For HfTiO4 (I-4m2), we vary the strain along [001] under uniaxial stress and calculate the volume per atom with MACE-MPA-0 in MACE 0.3.16 until it meets 13.07 Å³, within 0.01 Å³. The search is limited to the settings 0, +1, +2 and +3 %.

Starting at 0 %, the calculation gives 13.01 Å³. Because stretching a crystal usually gives it more volume, a result that is too low points to +2 % as the next setting. That run gives 13.12 Å³.

A straight line through the last two runs reaches the target at about +1.1 %. The nearest available setting is +1 %, which gives 13.07 Å³. With the result inside the tolerance around the target of 13.07 Å³, the search finishes after three runs.